Our question is this: which biaxial strain in the (0001) plane brings the mean nearest-neighbour distance of Ta2Co9Mo (R3m) to 2.5030 Å, to within 0.0020 Å? To find out, we run calculations with MACE-MPA-0 in MACE. Only the settings -1.6, -0.8, 0, +0.8 and +1.6 % can be used for the runs, so we have to pick from this list.

The calculation at 0 % comes first and gives 2.4942 Å.
So far the value is too low. Here some physics helps: stretching a crystal usually moves its atoms apart. Following that, we try +0.8 % and get 2.5040 Å.
This falls within the tolerance, so the search is finished.
Interpolating between the runs, the value would be exactly 2.5030 Å at about +0.718 %.